# A target effective electron mass among crystals that contain scandium

Which of these 10 crystals that contain scandium has an effective electron mass of 1.38 mₑ, within 0.03 mₑ? We find out by calculating one candidate after another with PBEsol in VASP.

Here is the band gap of each candidate, known from earlier calculations:

```
candidate           band gap (eV)
Sc2O3 (Pbcn)                3.575
Sc2TaNbO8 (Cm)              3.324
ScAl6InN8 (Cm)              2.530
Sc2CdO4 (spinel)            2.785
Ba2ScSbO6 (P4/mmm)          0.626
LaMgScO4 (Aem2)             3.447
YSc2Ga2N5 (Immm)            0.774
ScIn6BN8 (P-42m)            0.360
YSc3Ga2N6 (Cm)              1.944
Sc5Al3N8 (P-6m2)            1.208
```

For crystals that contain scandium, earlier results point one way: a larger band gap mostly comes with a larger effective electron mass. The choice of candidate follows this.

We start with ScIn6BN8, which gives 0.14 mₑ.

Too low, so we go to a larger band gap: Sc2O3 (3.575 eV), which gives 1.36 mₑ.

This crystal meets the condition, and the search ends here.